Among 11 crystals that contain lanthanum, one is sought whose density of states near the Fermi level lies within 0.030 states/eV per atom of 0.174 states/eV per atom. Each candidate is calculated in turn with PBEsol in Quantum ESPRESSO. The mean nearest-neighbour distance of each candidate is known from earlier calculations and is listed below.

```json
[
  {"candidate": "LaScIr4", "structure": "F-43m", "mean nearest-neighbour distance (Å)": 2.798},
  {"candidate": "LaB2", "structure": "P6/mmm", "mean nearest-neighbour distance (Å)": 2.220},
  {"candidate": "LaMnAu2", "structure": "P4/mmm", "mean nearest-neighbour distance (Å)": 2.871},
  {"candidate": "LaH2", "structure": "rutile", "mean nearest-neighbour distance (Å)": 2.233},
  {"candidate": "LaInN2", "structure": "P4/mmm", "mean nearest-neighbour distance (Å)": 2.463},
  {"candidate": "LaSn2", "structure": "Cmmm", "mean nearest-neighbour distance (Å)": 3.207},
  {"candidate": "La2CoCuSb4", "structure": "P-4m2", "mean nearest-neighbour distance (Å)": 2.871},
  {"candidate": "LaZnGa", "structure": "P-6m2", "mean nearest-neighbour distance (Å)": 2.799},
  {"candidate": "LaRu3SiSb", "structure": "P-6m2", "mean nearest-neighbour distance (Å)": 2.621},
  {"candidate": "LaB6", "structure": "Pm-3m", "mean nearest-neighbour distance (Å)": 1.847},
  {"candidate": "La2HfCoO6", "structure": "P4/mmm", "mean nearest-neighbour distance (Å)": 2.081}
]
```

Among crystals that contain lanthanum, earlier calculations indicate that a larger mean nearest-neighbour distance usually goes with a higher density of states near the Fermi level, and the search is guided accordingly.

1. Candidate 1: LaRu3SiSb. Result: 0.827 states/eV per atom.
2. Above target. Next: LaB6, smaller mean nearest-neighbour distance (1.847 Å). Result: 0.125 states/eV per atom.
3. Since the value lies below the target, La2HfCoO6 is chosen for its larger mean nearest-neighbour distance of 2.081 Å. Its result is 0.184 states/eV per atom.

The result matches the target of 0.174 states/eV per atom, so this crystal is the one looked for, found after three runs.